Among 10 crystals that contain sodium, one is to be found whose bulk modulus equals 61.02 GPa within a tolerance of 4.00 GPa. The candidates are calculated one after another, with SevenNet-l3i5 in SevenNet 0.13.0. The following values of the volume per atom are available from earlier calculations.

| candidate | structure | volume per atom (Å³) |
|---|---|---|
| NaLaSi2O6 | P4/mmm | 9.82 |
| Na2ZnGeO4 | C2/m | 10.85 |
| NaLiCu2O4 | P-1 | 10.96 |
| NaMn2InSe4 | I-42m | 28.56 |
| NaLiY2Se4 | Cm | 24.70 |
| NaInSnO4 | Pmc2_1 | 13.14 |
| K2NaSbS4 | I-42m | 28.15 |
| NaLiY2Te4 | Cm | 30.70 |
| Na2LiRh3O6 | C2/m | 10.86 |
| Na4SiGeO6 | Cm | 13.85 |

The selection is guided by earlier results for crystals that contain sodium, in which a larger volume per atom mostly accompanies a lower bulk modulus. A first calculation is made for NaLiY2Se4, giving 38.92 GPa. The value lies below the target. A candidate with a smaller volume per atom is therefore needed, and Na4SiGeO6, with 13.85 Å³, is calculated, giving 58.45 GPa. This result is within the tolerance of the target, so the search among the crystals is complete.